**Finding the biaxial strain in the (0001) plane that gives Si3SnC4 (P3m1) a chosen mean nearest-neighbour distance**

The question is which biaxial strain in the (0001) plane brings the mean nearest-neighbour distance of Si3SnC4 (P3m1) to 1.9215 Å, within 0.0005 Å. Runs with PBE in VASP are used to find it. The search is restricted to 0, +0.75, +1.5 and +2.25 %, since runs are possible at these settings alone.

Starting at 0 %, the calculation returns 1.9178 Å. The last result was too low. The correction follows from the fact that stretching a crystal usually moves its atoms apart. The next run was made at +1.5 %. This gave 1.9247 Å. A linear estimate from the last two results points to about +0.80 %. The run at +0.75 %, the closest available setting, gives 1.9213 Å. The result meets the target of 1.9215 Å within the tolerance. No further run is needed, and the search ends after three runs.